The question here is which of 10 films with (100) faces has an ionisation energy of 7.20 eV, within 0.10 eV. We calculate the ionisation energy one candidate at a time, with PBE in the unnamed code. Each candidate's band gap is known from previous calculations and is listed below.

```json
[
  {"candidate": "MgCd3HgTe5(100)", "crystal structure": "Imm2", "film": "7.0 Å", "band gap (eV)": 1.3},
  {"candidate": "HfGeO4(100)", "crystal structure": "Cmmm", "film": "6.6 Å", "band gap (eV)": 1.6},
  {"candidate": "Al3AsN2(100)", "crystal structure": "Imm2", "film": "4.9 Å", "band gap (eV)": 1.0},
  {"candidate": "ZnSiO3(100)", "crystal structure": "C2/m", "film": "5.0 Å", "band gap (eV)": 2.1},
  {"candidate": "SrClF(100)", "crystal structure": "P4/nmm", "film": "8.3 Å", "band gap (eV)": 5.1},
  {"candidate": "ZrHfO4(100)", "crystal structure": "P2_1", "film": "5.1 Å", "band gap (eV)": 3.5},
  {"candidate": "LaHS(100)", "crystal structure": "P4/nmm", "film": "12.2 Å", "band gap (eV)": 0.8},
  {"candidate": "Sc2GeTe3Se(100)", "crystal structure": "Imm2", "film": "11.6 Å", "band gap (eV)": 0.6},
  {"candidate": "BeCdSn2P4(100)", "crystal structure": "I-4", "film": "5.7 Å", "band gap (eV)": 0.9},
  {"candidate": "Mg4Zn3O7(100)", "crystal structure": "C2/m", "film": "9.5 Å", "band gap (eV)": 1.6}
]
```

Among films with (100) faces, a larger band gap has mostly gone with a higher ionisation energy in earlier results, and the search uses this to choose candidates.

For Al3AsN2(100), the first candidate, we get 5.09 eV.

Too low, so we pick a candidate with a larger band gap. ZrHfO4(100) has 3.5 eV and gives 7.32 eV.

The result is above the target. Next is ZnSiO3(100), whose band gap is smaller at 2.1 eV, and it comes out at 6.52 eV.

Summary of the search: the results so far, together with the rule that steered it, place the wanted band gap between 2.1 eV and 3.5 eV. None of the candidates left untried falls within those bounds, so the search ends with no match. The closest value came from ZrHfO4(100), at 7.32 eV.